For Al2GaSb2As (Imm2) we search for the thickness of a film with (100) faces that gives an ionisation energy of 5.236 eV within 0.010 eV. Each run is an r2SCAN calculation in VASP 6.6.1. Only 4.3, 6.4, 8.6 and 10.7 Å are available as settings for a run.

Starting point: 10.7 Å, which gives 5.149 eV. With the first run at an end of the range and its value too low, there is just one side left to search. Next in line is 8.6 Å, giving 5.187 eV. Going further in the same direction, we run at 6.4 Å and obtain 5.231 eV. This is close enough to the target of 5.236 eV, and the search stops after three runs.